Which of 10 crystals that contain gallium has a band gap of 1.7 eV, within 0.1 eV? Calculations with PBEsol in VASP answer this, one candidate at a time.

Earlier calculations provide the mean nearest-neighbour distance for every candidate, as collected below.

| candidate | mean nearest-neighbour distance (Å) |
|---|---|
| Zn3GaN (Pm-3m) | 2.24 |
| Ga5As4P (R3m) | 2.42 |
| AlGaIn2Sb2As2 (Pmm2) | 2.58 |
| Ga2InP3 (I-4m2) | 2.39 |
| ScNbAlGaSb2 (Cm) | 2.81 |
| Ga5As4P (Cm) | 2.41 |
| Ga2BiAs (P-4m2) | 2.56 |
| Sc2AlGaO6 (P-6m2) | 1.94 |
| Al3GaCu4O8 (C2/m) | 1.87 |
| AlGa2As3N6 (Cm) | 1.88 |

Earlier results for crystals that contain gallium show that those with a larger mean nearest-neighbour distance mostly have a smaller band gap. This guides the choice among the candidates.

The first candidate is Ga5As4P (Cm), whose band gap comes out as 0.7 eV.

Since the result falls short of the target, we turn to a smaller mean nearest-neighbour distance and take Zn3GaN, with 2.24 Å, which gives 0.0 eV.

The result for Zn3GaN has moved away from the target, against the rule of thumb, so the mean nearest-neighbour distance cannot be all that counts. The search nevertheless goes on. Being too low, this points towards a smaller mean nearest-neighbour distance. The candidate Al3GaCu4O8, with a mean nearest-neighbour distance of 1.87 Å, gives 1.7 eV.

This is the crystal that was sought, and the search ends here.